# Searching for a wanted density across crystals of four elements

Which of these 12 crystals of four elements has a density of 7.9 g/cm³, to within 0.2 g/cm³? To find out, we calculate the density for one candidate at a time, using rev-vdW-DF2 in VASP 6.6.1.

We already know the mean atomic mass of every candidate. It is shown in the table below.

```
candidate          mean atomic mass (u)
ZrHfTaS6 (Cm)                        71
InSnSbTe4 (R3m)                     124
In2B2AsN3 (P-6m2)                    46
TiCuPbO4 (I4mm)                      55
AlPd3Pb2I2 (Imm2)                   127
ZrCuGe2O5 (P3m1)                     42
V3WTe7Se (Pm)                       109
Pt4Te6SeS (P3m1)                    138
Cr2SeCl2O (Pmm2)                     45
BeGeTeC (R3m)                        55
ZrNb2PdSi4 (Pm)                      62
Al2B4PN5 (Amm2)                      17
```

Among crystals of four elements, a higher mean atomic mass mostly goes together with a higher density, as earlier results show. This gives us a useful hint for choosing the next candidate.

We begin the search with InSnSbTe4. The result is 6.5 g/cm³. Too low. So the next pick has a higher mean atomic mass. Pt4Te6SeS, with 138 u, gives 9.4 g/cm³. A linear estimate from the last two results suggests a mean atomic mass of about 131 u. Among the crystals still left, AlPd3Pb2I2 is nearest, at 127 u. Its result is 8.0 g/cm³. This lies close enough to 7.9 g/cm³, so the search ends with this crystal after three runs.